Sought is the crystal among 8 point defects in crystals that contain sulfur with a substitution energy of -1.1 eV, within 0.2 eV. The substitution energy is calculated one candidate at a time with HSE06+D3(BJ) in the unnamed code.

Earlier calculations give the following values of distance to the site's neighbours for the candidates.

```
candidate  crystal structure                      defect  mean distance to neighbours (Å)
Zn2In2S5                 R3m  Cd-doped, cell of 36 atoms                            2.490
Hf2TaSnS8               P3m1  La-doped, cell of 48 atoms                            2.723
NbS3                     P-1  Zr-doped, cell of 32 atoms                            2.572
HfS3                  P2_1/m  Sb-doped, cell of 32 atoms                            2.842
GeS2                P4_2/nmc  Si-doped, cell of 24 atoms                            2.141
Hf2PtS6                P-3m1  As-doped, cell of 36 atoms                            2.642
TiS2               CdI2 type  Sb-doped, cell of 27 atoms                            2.794
SnS2                  P6_3mc  Te-doped, cell of 54 atoms                            2.627
```

Earlier results for point defects in crystals that contain sulfur show that those with a larger distance to the site's neighbours mostly have a higher substitution energy. This is used to guide the choice of candidates. The first candidate is Sb-doped TiS2, with a substitution energy of 2.7 eV. The result is too high. Cd-doped Zn2In2S5, whose distance to the site's neighbours is smaller at 2.490 Å, follows and gives 0.4 eV. Since the value is too high, Si-doped GeS2 is calculated next for its smaller distance to the site's neighbours of 2.141 Å. The result is -0.9 eV. This crystal is therefore the one that was sought, and the search ends.